Goal: find the pressure at which the mean nearest-neighbour distance of CsPbI2Br (P4/mmm) equals 3.32 Å to within 0.01 Å. Method: PET-MAD-S 1.6 calculations in UPET. For this question, the set of allowed settings is fixed: 0, 1, 2 and 4 GPa.

Starting at 1 GPa, the calculation gives 3.27 Å. At this point the result is too low. It is known that pressure usually brings the atoms closer together. Applying this, the next setting is 0 GPa, and the run gives 3.32 Å. No further runs are needed, because this value is within the tolerance. In total, the search took two runs.